The task is to find, among 13 films that contain silicon, a crystal whose band gap is 0.91 eV to within 0.08 eV. I run r2SCAN calculations in VASP 6.6.1 for one candidate after another. From earlier calculations I already know the mean nearest-neighbour distance of each candidate:

```
candidate,crystal structure,film,mean nearest-neighbour distance (Å)
Si3C(110),Imm2,6.5 Å,1.858
HfSiO4(010),Cmmm,16.4 Å,1.842
NiRu2Si2Ge(110),P4/mmm,4.2 Å,2.429
SiC(100),Pmma,9.0 Å,1.766
Li2SiO3(110),Cmc2_1,4.7 Å,1.684
Si3F(111),–,"9 Å, H-capped, F at the surface",1.980
NiPdSi2(010),Pmn2_1,5.4 Å,2.326
ZrSiS(100),P4/nmm,3.5 Å,2.436
MgSiAs2(110),I-42d,6.3 Å,2.376
Si2GeN4(010),P2_1/m,7.4 Å,1.701
NbIrSi(001),Pnma,7.3 Å,2.475
ZnSiAsP(010),Cc,7.7 Å,2.294
WMo2Si6(001),C222,13.2 Å,2.506
```

I choose the next candidate using a trend from earlier results: in films that contain silicon, a larger mean nearest-neighbour distance mostly comes with a smaller band gap. My first calculation is for Si2GeN4(010), and it gives 1.34 eV. Since the value is too high, I choose a crystal with a larger mean nearest-neighbour distance, namely HfSiO4(010) at 1.842 Å. Its result is 2.01 eV. With HfSiO4(010) the value moved the wrong way, which shows that the mean nearest-neighbour distance is not the only thing that matters. The search goes on. Since the value is too high, I choose a crystal with a larger mean nearest-neighbour distance, namely Si3F(111) at 1.980 Å. Its result is 1.10 eV. That is too high, so I turn to a crystal with a larger mean nearest-neighbour distance: ZnSiAsP(010), whose mean nearest-neighbour distance is 2.294 Å. It gives 0.94 eV. So this is the crystal the search was after, and I stop here.